The question is at which pressure the lattice parameter c of ScAlBi2O6 (P4/mmm) reaches 7.7434 Å, within 0.0040 Å. We answer it with PET-OMat-S calculations in UPET 0.3.1. The available runs are at 0, 2, 4 and 6 GPa only.

At 4 GPa the result is 7.7161 Å.
We are too low at the moment. We know that pressure usually shortens the lattice parameters. That points to 2 GPa, which gives 7.7437 Å.
That lands within the tolerance around the target 7.7434 Å, and we stop.
If we interpolate, the exact value 7.7434 Å falls at roughly 2.02 GPa.